# Which of the crystals that contain caesium has the mean nearest-neighbour distance we want

I used LDA in GPAW 26.7.0 to find which of 12 crystals that contain caesium reaches a mean nearest-neighbour distance of 2.949 Å. The tolerance was 0.050 Å, and each run covered one candidate. Below is the mean atomic mass of each candidate, known before the search.

\begin{tabular}{lr}
\hline
candidate & mean atomic mass (u) \\
\hline
Cs2SnPbI6 (Pmc2\_1) & 135.31 \\
CsBiS2 (R-3m) & 101.50 \\
CsPbBr2Cl (P4/mmm) & 107.07 \\
Cs2AgBiBr6 (P4/mmm) & 106.21 \\
CsCl (CsCl type) & 84.18 \\
CsPbI2Br (Pmmm) & 134.76 \\
CsGaO2 (Fd-3m) & 58.66 \\
Cs2TlNiF6 (Fm-3m) & 64.29 \\
CsPbBr3 (cubic perovskite) & 115.96 \\
Cs2NaBiF6 (Fm-3m) & 61.18 \\
Cs2NbSbO6 (Fm-3m) & 57.65 \\
Cs2S (P6\_3/mmc) & 99.29 \\
\hline
\end{tabular}

For crystals that contain caesium, earlier results link the two properties. Those with a higher mean atomic mass mostly have a larger mean nearest-neighbour distance. I picked candidates on that basis.

1. The first candidate is Cs2TlNiF6. Its mean nearest-neighbour distance comes out as 2.187 Å.
2. That is too low. So the next candidate has a higher mean atomic mass: CsPbBr2Cl, at 107.07 u. It gives 3.058 Å.
3. The linear estimate from the last two results points to a mean atomic mass near 101.72 u. The closest remaining candidate is CsBiS2, with 101.50 u. Its result is 2.961 Å.

That settles it, after three runs in total.